Calculations with PET-OMat-S in UPET 0.3.1 are used to find the biaxial strain in the (100) plane at which AlGaIn2As4 (Pmm2) has a volume per atom of 26.549 Å³. A deviation of up to 0.030 Å³ is accepted. Runs can only be done at 0, +0.5, +1 and +1.5 %.

The search starts at +1 %. The result is 26.908 Å³. So far the result is too high. It is known that stretching a crystal usually gives it more volume. This points to +0.5 % as the next setting, which gives 26.719 Å³.

A linear estimate from the last two runs points to about +0.05 %. The closest setting on offer is 0 %. It gives 26.535 Å³. This result is close enough to the target, so no further run is needed.